The aim of this part of the work was to locate the shear strain between [1-100] and [0001] for which the band gap of Si4SnC5 (R3m) equals 1.829 eV within a tolerance of 0.010 eV. The calculations were carried out with GFN1-xTB in tblite 0.8.0. Since runs are possible only at 0, +2.25, +4.5 and +6.75 %, the answer is restricted to these values.

An initial calculation at +4.5 % yields 1.697 eV.

With the value below the target and only one run available, we probed the dependence with a calculation at +6.75 %, which gives 1.619 eV.

The straight line defined by the last two results crosses the target at approximately +0.7 %, so the next run was made at 0 %, the nearest available setting. It yields 1.826 eV.

This value lies within the tolerance, so the search was complete after three runs.

A complete record of the runs discussed above is given in the table that follows, in the order of their execution.

```
strain (%),band gap (eV)
4.5,1.697
6.75,1.619
0,1.826
```